## Locating a prescribed density within a set of crystals that contain tellurium

We seek a crystal with a density of 7.748 g/cm³, within 0.200 g/cm³, among 11 crystals that contain tellurium. Each candidate is calculated in turn with PBEsol, using VASP.

The table below lists the candidates together with their mean atomic mass, which is already known.

```json
[
  {"candidate": "ScAgTe2", "structure": "R-3m", "mean atomic mass (u)": 102.0},
  {"candidate": "Ag3Sn2Pb5Bi2Te12", "structure": "P1", "mean atomic mass (u)": 147.8},
  {"candidate": "Ba2OsTeO6", "structure": "I4/m", "mean atomic mass (u)": 68.8},
  {"candidate": "BaTeH6", "structure": "Fm-3m", "mean atomic mass (u)": 33.9},
  {"candidate": "Li3TeH", "structure": "Pm-3m", "mean atomic mass (u)": 29.9},
  {"candidate": "CdTe", "structure": "I-4m2", "mean atomic mass (u)": 120.0},
  {"candidate": "HgTe", "structure": "zinc blende", "mean atomic mass (u)": 164.1},
  {"candidate": "TiTe2", "structure": "fluorite", "mean atomic mass (u)": 101.0},
  {"candidate": "HfTe2", "structure": "CdI2 type", "mean atomic mass (u)": 144.6},
  {"candidate": "CdTe", "structure": "CsCl type", "mean atomic mass (u)": 120.0},
  {"candidate": "NaLaTe2", "structure": "P4/nmm", "mean atomic mass (u)": 104.3}
]
```

The choice among candidates rests on a trend seen earlier for crystals that contain tellurium. There, a higher density mostly accompanies a higher mean atomic mass.

The first candidate is TiTe2. Its density comes out as 6.512 g/cm³. This result is too low. A crystal with a higher mean atomic mass is taken next. This is CdTe (I-4m2), with a mean atomic mass of 120.0 u, and it gives 5.820 g/cm³. Contrary to the expected trend, CdTe (I-4m2) takes the value further from the target. This shows that the mean atomic mass is not the only factor. The search continues. Since the result is too low, a candidate with a higher mean atomic mass is chosen. HgTe has a mean atomic mass of 164.1 u and gives 7.868 g/cm³. This crystal is therefore the one sought, and the search ends.